Adjustment of strain along [0001] under uniaxial stress to reach a prescribed volume per atom for Al2GaIn4P7 (R3m)

Sought is the strain along [0001] under uniaxial stress at which Al2GaIn4P7 (R3m) has a volume per atom of 24.078 Å³, within 0.020 Å³. Calculations with GFN1-xTB in tblite 0.8.0 are used. Runs are restricted to -3, -2, -1 and 0 %, and no other settings can be used.

The calculation at 0 % yields 24.192 Å³.

It is known that stretching a crystal usually gives it more volume. With the current value too high, -1 % was therefore chosen next, and 24.082 Å³ was obtained.

This result lies within the tolerance of the target value, so no further runs were made.